We sought, among 11 crystals that contain palladium, a crystal with a Debye temperature of 259.12 K, within 8.00 K. The Debye temperature was calculated for one candidate at a time with MACE-MPA-0 in MACE 0.3.16. The following table gives the known mean atomic mass for every candidate.

```json
[
  {"candidate": "FeNiPdPt", "structure": "Pmm2", "mean atomic mass (u)": 104.01},
  {"candidate": "Ti2PdPtSi2", "structure": "Pmn2_1", "mean atomic mass (u)": 75.57},
  {"candidate": "Pd4SeS7", "structure": "R3", "mean atomic mass (u)": 60.76},
  {"candidate": "InPd5", "structure": "P-62m", "mean atomic mass (u)": 107.82},
  {"candidate": "Fe2PdRu", "structure": "P4/mmm", "mean atomic mass (u)": 79.80},
  {"candidate": "PdPtSi2", "structure": "Pmn2_1", "mean atomic mass (u)": 89.42},
  {"candidate": "Ni6Pd2Si7Ge", "structure": "Pm", "mean atomic mass (u)": 52.14},
  {"candidate": "Pd2Pt3", "structure": "C2/m", "mean atomic mass (u)": 159.62},
  {"candidate": "PdPtGe2", "structure": "Pmn2_1", "mean atomic mass (u)": 111.69},
  {"candidate": "NiPd2PtSi4", "structure": "Pm", "mean atomic mass (u)": 72.37},
  {"candidate": "Fe4Co3Pd", "structure": "Cmmm", "mean atomic mass (u)": 63.32}
]
```

For crystals that contain palladium, earlier calculations indicate that the Debye temperature is mostly lower where the mean atomic mass is higher. This relation informed the order in which candidates were examined.

The first calculation, for Fe2PdRu, yields a Debye temperature of 395.51 K.

The value lies above the target. The next candidate, PdPtGe2, has a higher mean atomic mass of 111.69 u and yields 257.44 K.

Its value matches the target of 259.12 K within the tolerance, so this is the crystal being looked for.